**Choosing the strain along [111] under uniaxial stress that gives SrTiO3 (cubic perovskite) its target mean nearest-neighbour distance**

The mean nearest-neighbour distance of SrTiO3 (cubic perovskite) is to be brought to 2.1145 Å, within 0.0008 Å, by choosing the strain along [111] under uniaxial stress. Each run is a PBEsol calculation in SIESTA 5.4.2. Only -2.4, -1.2, 0, +1.2 and +2.4 % may be used as settings for the runs.

Run 1 at 0 %: 2.1103 Å. At present the value is too low. It is known that stretching a crystal usually moves its atoms apart, so the search moves to +2.4 %. This gives 2.1143 Å. That is close enough to the target, so we stop here.